Finding the biaxial strain in the (0001) plane that gives GaIn3Cd2O8 (R-3m) the wanted strain normal to the plane

We looked for the biaxial strain in the (0001) plane at which the strain normal to the plane of GaIn3Cd2O8 (R-3m) comes to 0.7 %, give or take 0.1 %. All runs were done with MACE-MPA-0 in MACE. We only have calculations at -1.6, -0.8, +0.8 and +1.6 %, so those are the settings to choose from.

We start at +1.6 %, which gives -1.3 %. The value so far is too low. Since a crystal that is stretched in a plane usually gets thinner across it, the next setting to try is +0.8 %, which gives -0.7 %.

Drawing a straight line through the last two results puts the target near -1.07 %. The nearest setting we can use is -0.8 %, with a result of 0.7 %. This is close enough to the target of 0.7 %, and the search ends after three runs.